## Screening crystals that contain calcium by volume per atom

We look for a crystal among 13 crystals that contain calcium whose volume per atom is 25.99 Å³, within 0.50 Å³. The volume per atom is calculated with PET-OMAD-S+D3(BJ), using UPET 0.3.1, for one candidate after the other.

Before the search begins, the mean atomic mass is known for every candidate. The table lists these values.

\begin{tabular}{lr}
\hline
candidate & mean atomic mass (u) \\
\hline
CaMg2Sb2 (P-3m1) & 66.44 \\
Ca3Ag3AsP2 (P-62m) & 64.52 \\
Na2CaV4O12 (P4/nbm) & 25.36 \\
Na4SrCaV8O24 (P422) & 26.61 \\
CaZn2P2 (P-3m1) & 46.56 \\
BaCaHfTiO6 (I-4) & 49.98 \\
Ca3PCl3 (Pm-3m) & 36.79 \\
CaMgAlAgS4 (I-4) & 40.93 \\
CaClF (P4/nmm) & 31.51 \\
Ba2CaMoO6 (I4/m) & 50.67 \\
SrCaPBr (P4/mmm) & 59.64 \\
CaZn2As2 (P-3m1) & 64.14 \\
CaSeO4 (I4\_1/a) & 30.51 \\
\hline
\end{tabular}

The choice of candidate is guided by earlier results for crystals that contain calcium, in which a higher mean atomic mass mostly came with a larger volume per atom.

The first candidate is Ca3Ag3AsP2, with a volume per atom of 18.67 Å³.

The value falls short of the target, so we go to a higher mean atomic mass. For CaMg2Sb2 (mean atomic mass 66.44 u), the result is 26.32 Å³.

The search ends here, as this crystal matches what we were looking for.